Question: at what share of Si replaced by Ti does the lattice parameter a of SiC (zinc blende) reach 4.6007 Å, within 0.0200 Å? I answered this with PBEsol calculations in Quantum ESPRESSO 7.5. The setting can only take the values 0, 25, 50, 75 and 100 %.

A first run at 0 % yields 4.3561 Å. Too low at the extreme setting means the remaining settings are all on one side. The next run uses 50 % and returns 4.5296 Å.

The last two runs, joined by a straight line, reach the target at roughly 70 %. At 75 %, the nearest possible setting, the result is 4.6091 Å. That is within the tolerance of the target, so the search stops here after three runs.